Among 15 crystals that contain gallium, we look for one with a Debye temperature of 367.3 K ± 10.0 K. Candidates are calculated one by one with r2SCAN in the unnamed plane-wave code. The table lists the mean nearest-neighbour distance of each candidate, taken from earlier calculations.

| candidate | structure | mean nearest-neighbour distance (Å) |
|---|---|---|
| GaIn5N6 | Pmm2 | 2.09 |
| GaInS2 | P4/mmm | 2.70 |
| Ga2In2SbP3 | Cmm2 | 2.48 |
| Ba2GaOsO6 | Fm-3m | 2.16 |
| GaInO3 | R3c | 1.97 |
| Y2AlGaO6 | R3 | 1.97 |
| Ga2Ru | P4/mmm | 2.54 |
| Sr6AlGaN6 | P-6 | 2.16 |
| Al3GaIn2Sb6 | P3m1 | 2.70 |
| AlGaRu2 | Heusler | 2.59 |
| Ga2O3 | R-3c | 1.93 |
| TaGaO4 | I4_1/amd | 1.84 |
| HfZn3Al2Ga | C2/m | 2.76 |
| GaIn3As4 | P-43m | 2.54 |
| AlGa2In3As6 | P3m1 | 2.52 |

Earlier results for crystals that contain gallium show that those with a larger mean nearest-neighbour distance mostly have a lower Debye temperature. This guides the choice.

The search starts with Y2AlGaO6, which yields 587.2 K. The last result is above the target, so AlGaRu2 follows, whose mean nearest-neighbour distance of 2.59 Å is larger. It yields 487.7 K. To bring the value down, the next choice has a larger mean nearest-neighbour distance: HfZn3Al2Ga, with 2.76 Å, giving 361.3 K. With this result, the crystal fits the target of 367.3 K, and no further candidates are needed. The search took three runs.